Choosing the strain along [11-20] under uniaxial stress that gives CoIr (R-3m) a wanted volume per atom

This search concerns CoIr (R-3m) and its volume per atom. The target is 12.87 Å³, with a tolerance of 0.01 Å³. The setting to vary is the strain along [11-20] under uniaxial stress, and the runs use PBE in VASP. Runs can be carried out at -0.8, 0, +0.8 and +1.6 % and at no other settings.

The first run is at +0.8 %. It gives 12.97 Å³.

The last value was too high. It is known that stretching a crystal usually gives it more volume. We therefore try -0.8 %. With this setting the result is 12.87 Å³. The result lies within the tolerance. The search took two runs in total.